Runs with PBE in VASP 6.6.1 are used to find the biaxial strain in the (001) plane at which V3Si (Pm-3n) reaches a strain normal to the plane of −1.8 %. A deviation of up to 0.2 % is accepted. The runs are limited to -2, -1, +1 and +2 %.

The first run, at −1 %, gives 1.3 %.

The value so far is too high. We know that a crystal that is stretched in a plane usually gets thinner across it. This points to +2 % as the next setting. It gives −1.9 %.

The target of −1.8 % is reached at +2 %, where the value is −1.9 %.